Among 12 crystals that contain silicon, one with a band gap of 4.53 eV, within 0.30 eV, is sought. The band gap is calculated for one candidate at a time at the G0W0@PBE level with VASP 6.6.1. Structural relaxation was performed separately, using PBEsol, before the properties were computed.

Known values of the mean atomic mass are given for all candidates in the following table.

\begin{tabular}{lrr}
\hline
candidate & structure & mean atomic mass (u) \\
\hline
SiPbC2 & P-4m2 & 64.8 \\
Si2SnO6 & C2 & 30.1 \\
Li2SiO3 & Cmc2\_1 & 15.0 \\
MgZnSi2N4 & P3m1 & 25.2 \\
SiGe & Ama2 & 50.4 \\
ZrHfSiGeO8 & Pm & 41.5 \\
Si2GeSnO8 & Cmm2 & 31.3 \\
Y2SiGeO7 & Cm & 35.5 \\
SiGe3C4 & P-43m & 36.8 \\
SiGeO4 & C222\_1 & 27.5 \\
OsSi & P2\_13 & 109.2 \\
HfTi2SiO8 & Pmm2 & 35.9 \\
\hline
\end{tabular}

For crystals that contain silicon, it is known from earlier results that the band gap is mostly smaller where the mean atomic mass is higher. This relation is applied when candidates are chosen.

Calculation of the first candidate, Li2SiO3, gives 8.14 eV. The value exceeds the target, so a candidate with a higher mean atomic mass is chosen. For SiGe (50.4 u), 0.87 eV is obtained. The target is estimated at a mean atomic mass of about 32.6 u by a straight line through the last two points, and Si2GeSnO8, with 31.3 u, is the closest remaining choice. It gives 4.70 eV. This crystal is therefore the one sought, and the search was ended after three runs.